A search was made for the biaxial strain in the (001) plane that brought the strain normal to the plane of Ba2LaCu3O7 (Pmmm) to -2.45 %, within 0.30 %, using calculations with PET-OMat-S in UPET 0.3.1. Runs were possible only at the following settings: -3, -1.5, +1.5 and +3 %.

The search began at -1.5 %, where the result was 1.44 %. The current value was too high, and because a crystal that is stretched in a plane usually gets thinner across it, the search turned to the side this implied. At +3 % the result was -2.34 %. The value was within the tolerance, so the search concluded after two runs.